### Tuning the band gap of HfO2 (P4_2/nmc) by adjusting the shear strain between [001] and [110]

Our target is a band gap of 4.581 eV for HfO2 (P4_2/nmc), within 0.005 eV, and the setting to vary is the shear strain between [001] and [110]. Each run is an LDA calculation in the unnamed code. The calculations can only be run at a fixed set of settings, however: 0, +1.8, +3.6 and +5.4 %.

We begin at 0 %, which yields 4.483 eV. The search began at an extreme setting, and the result came out too low. That leaves settings on one side only. Trying +3.6 % next gives 4.543 eV. Drawing a straight line through the two most recent results puts the target near +5.9 %. We run at +5.4 %, the closest setting on offer, and get 4.583 eV. Close enough to the target of 4.581 eV, that result ends the search.